Calculations with PBEsol in VASP were used to find at which pressure the volume per atom of NaAuCl2 (Amm2) came to 19.954 Å³, within 0.100 Å³. The calculations could be set up only at the following settings: 0, 1, 2 and 3 GPa.

The first run, at 0 GPa, gave 21.453 Å³.
The last value was too high. The next setting, 1 GPa, was taken from the side indicated by the fact that pressure lowers the volume per atom, and the run gave 20.716 Å³.
From the last two runs, a linear estimate placed the target near 2.0 GPa. The closest setting that could be used was 2 GPa, where the value was 19.925 Å³.
This met the target within the tolerance. In all, three runs were made.